## Searching crystals that contain strontium for a wanted bulk modulus

Among 12 crystals that contain strontium, the one with a bulk modulus of 56.5 GPa is to be found, to within 5.0 GPa. The candidates are calculated one at a time in Quantum ESPRESSO with PBEsol. The formation energy of each candidate is known from earlier calculations and is listed in the following table.

| candidate | structure | formation energy (eV/atom) |
|---|---|---|
| NaSrAs | half-Heusler | -0.841 |
| Sr6SnPbO2 | Fm-3m | -1.562 |
| Ba2SrAl3Si3H3 | R3 | -0.484 |
| Sr2ScVO6 | I4/m | -3.083 |
| SrTiAl2O6 | P4/mmm | -2.713 |
| Sr3Ca | Cu3Au type | 0.011 |
| Sr2CaSbN | P4/mmm | -1.056 |
| Sr2CaF6 | Immm | -3.956 |
| SrZrO3 | Pnma | -3.404 |
| Sr2ZrHfN4 | C2/m | -1.526 |
| BaSrNiMoO6 | F-43m | -2.286 |
| Sr2SO | P4/mmm | -2.280 |

From earlier results it is known that, for crystals that contain strontium, the bulk modulus is mostly lower when the formation energy is higher. This rule, which is limited to crystals that contain strontium, is followed here.

First, SrZrO3 is calculated, and a value of 158.1 GPa is found. The result lies above the target. For this reason Sr2ZrHfN4 is taken next, as its formation energy is higher (-1.526 eV/atom). A value of 165.7 GPa is obtained. The rule of thumb does not hold for Sr2ZrHfN4: its result has moved away from the target. Other factors besides formation energy must play a part, and the search is continued. A higher formation energy should bring the value down, so Sr3Ca is chosen, with 0.011 eV/atom. Its result is 13.4 GPa. From the last two results, a straight line suggests a formation energy of about -0.424 eV/atom. The candidate closest to this is Ba2SrAl3Si3H3, with -0.484 eV/atom, and a value of 53.9 GPa is found. The crystal that was sought has thus been found.